### Selection of crystals of space group R3 by longitudinal speed of sound

For 11 crystals of space group R3, the longitudinal speed of sound is calculated successively with PBE in VASP until one is found with a value of 6.46 km/s, within 0.07 km/s.

For all candidates, the mean atomic mass is available beforehand and appears in the table that follows.

```
candidate,mean atomic mass (u)
Hf3Si3N8,52.27
LaScAlBiO6,51.58
Mg2HfGeO6,39.57
NaLiTa2O6,48.78
Mg2ZrGeO6,30.85
LaYScAlO6,39.57
Li2NbPO6,23.38
Co3IrSi4,60.17
NaTiAgWO6,45.86
ScGaIn2O6,44.03
Mg2TiGeO6,26.51
```

For crystals of space group R3, the longitudinal speed of sound has been found in most cases to decrease as the mean atomic mass increases, which informs the selection of the next candidate. The search begins with Mg2TiGeO6, for which the calculation gives 8.07 km/s. As the result is too high, NaTiAgWO6 is chosen next, its mean atomic mass of 45.86 u being higher. It produces 4.89 km/s. Because this value is below the target, the next calculation concerns Mg2ZrGeO6, whose mean atomic mass is lower, at 30.85 u. It returns 7.26 km/s. Since the value exceeds the target, the search turns to a crystal with a higher mean atomic mass, namely Mg2HfGeO6 (39.57 u). The result is 6.54 km/s. Because this value is above the target, the next calculation concerns ScGaIn2O6, whose mean atomic mass is higher, at 44.03 u. It returns 6.47 km/s. This crystal is therefore the one sought, and the search concludes.